**Search over strain along [010] under uniaxial stress for a target transverse strain of CoWSi (Amm2)**

It is to be determined at which strain along [010] under uniaxial stress the transverse strain of CoWSi (Amm2) is 0.38 %, with a tolerance of 0.04 %. PBE calculations in Quantum ESPRESSO 7.5 are used for this. Only the settings -1.6, -0.8, +0.8 and +1.6 % are available for the runs.

A first run was made at +0.8 %, giving -0.18 %. It is known that a crystal that is stretched in one direction usually shrinks across it. As the current value is too low, -1.6 % is chosen for the next run, and a value of 0.38 % is obtained. The tolerance is met, so the search is ended here.